## Sheets that contain sulfur: matching a target electron affinity

Which of 13 sheets that contain sulfur has an electron affinity of 5.46 eV, within 0.08 eV? Each candidate is calculated in turn. The calculations use optB88-vdW in CP2K. The crystal structures were relaxed beforehand with PBE+D3(BJ).

The table below shows the band gap for each candidate. These values come from earlier calculations.

```
candidate                      form  band gap (eV)
BiSbS3                     2 layers          0.752
MoTeS                      2 layers          0.875
WMo2S6                 single layer          1.820
In3Se2S                    2 layers          1.074
WS2                        2 layers          1.356
TiSn2S6                    2 layers          0.536
BiSbTe2S    turned 180°, Te over Sb          0.655
PtSn2Se2S4                 2 layers          0.965
WMo2Se4S2              single layer          1.627
Hf2Se3S                    2 layers          0.635
ZrHf2S6                    2 layers          1.124
ZrHfS4                     3 layers          1.050
TiWMoS6                single layer          0.320
```

Earlier results cover sheets that contain sulfur. In them, a smaller electron affinity usually accompanies a larger band gap. That trend guides which candidate comes next.

The first candidate is WMo2Se4S2. Its electron affinity comes out at 3.96 eV.

The result is below the target. So a crystal with a smaller band gap comes next: BiSbS3, at 0.752 eV. It yields 5.50 eV.

The match is found. The search ends here, after two runs.